The task: find, among 12 scandium-doped crystals that contain nitrogen, a crystal whose gap between filled and empty levels is 0.6 eV, within 0.1 eV. Each candidate gets its own PBEsol calculation in VASP 6.6.1. From earlier calculations, each candidate has the following distance to the site's neighbours:

```
candidate,crystal structure,defect,mean distance to neighbours (Å)
Al5GaN6,P3m1,"Sc-doped, cell of 48 atoms",2.031
GaAl3N4,Pm,"Sc-doped, cell of 32 atoms",2.042
GaAlN2,P3m1,"Sc-doped, cell of 32 atoms",2.042
SrHfC3N6,R3,"Sc-doped, cell of 44 atoms",2.266
Al5Ga3N8,Pm,"Sc-doped, cell of 32 atoms",2.060
Al2Ga3InN6,Pm,"Sc-doped, cell of 24 atoms",2.059
GaN,wurtzite,"Sc-doped, cell of 36 atoms",2.057
YGaN2,P-4m2,"Sc-doped, cell of 32 atoms",2.084
AlBN2,P3m1,"Sc-doped, −2% biaxial strain in the (0001) plane, cell of 32 atoms",1.947
Al2GaN3,Cm,"Sc-doped, cell of 36 atoms",2.051
Al2GaIn3N6,P3m1,"Sc-doped, cell of 36 atoms",2.061
AlN,wurtzite,"Sc-doped, cell of 36 atoms",2.046
```

Earlier results on scandium-doped crystals that contain nitrogen point to a trend: where the distance to the site's neighbours is larger, the gap between filled and empty levels is mostly smaller. This trend guides the choice.

Our first choice, Sc-doped Al5GaN6, yields 3.4 eV.

Too high. A larger distance to the site's neighbours should help, so we try Sc-doped YGaN2 (2.084 Å) and get 0.6 eV.

That value matches the target, 0.6 eV, and the search ends after two runs.